Our target is a density of states near the Fermi level of 0.333 states/eV per atom for CrPdO2 (C2/m), within 0.004 states/eV per atom. We vary the strain along [010] under uniaxial stress and calculate each setting with LDA in the unnamed plane-wave code. We treat the settings as a discrete list: -3, -1.5, 0, +1.5 and +3 %. A run at any value outside this list is not possible.

We begin at +3 %, which gives 0.321 states/eV per atom. Our first choice is the setting at one end of the range, and the result is too low. Only one side is left to search. We continue with +1.5 %, which gives 0.333 states/eV per atom. This result meets the target within the tolerance, and the search ends.